The target is a density of 4.31 g/cm³, within 0.20 g/cm³. The candidates are 11 crystals of three elements. Each is calculated in turn with LAK in VASP 6.6.1.

For every candidate, the mean atomic mass is already known. It is listed below.

| candidate | structure | mean atomic mass (u) |
|---|---|---|
| Mo2As2O | R-3m | 71.5 |
| HfSnO4 | P-4m2 | 60.2 |
| LuNiSb | half-Heusler | 118.5 |
| VClF3 | cubic perovskite | 28.7 |
| In3Pd8Sn | P-6m2 | 109.5 |
| TiTaC2 | P4/mmm | 63.2 |
| Ir3Te5Se | Cm | 143.7 |
| CaCu2Ge2 | I4/mmm | 62.5 |
| NaIO4 | I4_1/a | 35.6 |
| TiAl2Co | P4/mmm | 40.2 |
| IrRu3O8 | Cmmm | 52.0 |

The choice rests on earlier results for crystals of three elements. There, a higher mean atomic mass mostly comes with a higher density.

First candidate: Ir3Te5Se, with a density of 9.73 g/cm³.

The result lies above the target. So we move to a lower mean atomic mass. HfSnO4, with 60.2 u, gives 8.72 g/cm³.

The value is too high. We choose VClF3, whose mean atomic mass is lower, at 28.7 u. It returns 3.80 g/cm³.

The linear estimate from the last two results is a mean atomic mass of about 32.0 u. The closest remaining candidate is NaIO4, with 35.6 u. Its result is 4.30 g/cm³.

This crystal fits. The search is complete after four runs.